The aim here is to find at which share of Zn replaced by Mg the volume per atom of Zn5CdTe6 (Cm) comes to 30.4 Å³, within 0.2 Å³. I answer this with r2SCAN calculations in VASP 6.6.1. Calculations can be carried out only at the following settings: 0, 20, 60, 80 and 100 %.

The first run, at 60 %, gave 32.2 Å³. With the result above the target and no direction yet known, I tried 100 % next, which gave 34.0 Å³. A straight line through the last two runs reaches the target at about 20 %. The nearest available setting is 20 %, which gave 30.5 Å³. This lies within the tolerance around the target of 30.4 Å³, so I ended the search after three runs.